Which biaxial strain in the (001) plane gives VB (Cmcm) a density of 5.51 g/cm³, to within 0.01 g/cm³? PBE runs in Quantum ESPRESSO settle this. Runs are possible only at the following settings: -0.75, 0, +0.75 and +1.5 %.

A first run at 0 % yields 5.65 g/cm³. The result so far is too high. As stretching a crystal usually lowers its density, the search moves to +1.5 %, which yields 5.51 g/cm³. The result is close enough to 5.51 g/cm³, and the search is complete after two runs.